Finding the biaxial strain in the (0001) plane that gives ScGaIn4N6 (P3m1) its target mean nearest-neighbour distance

We want the biaxial strain in the (0001) plane at which the mean nearest-neighbour distance of ScGaIn4N6 (P3m1) comes to 2.1070 Å, give or take 0.0007 Å. Calculations with SevenNet-0 in SevenNet 0.13.0 should tell us. For this study, runs are limited to 0, +0.5, +1 and +1.5 %, with nothing in between.

At +1.5 %, the first result is 2.1146 Å. So far the result is too high. We know that stretching a crystal usually moves its atoms apart, so that points to +0.5 % as the next setting. It gives 2.1082 Å. That moved toward the target but fell short, so we push on to 0 % and get 2.1049 Å. This one does not converge on a setting. The target, 2.1070 Å, lies between what 0 % and +0.5 % give, and both are outside the tolerance. +0.5 % comes closest with 2.1082 Å. Linear interpolation suggests about +0.32 % would hit it.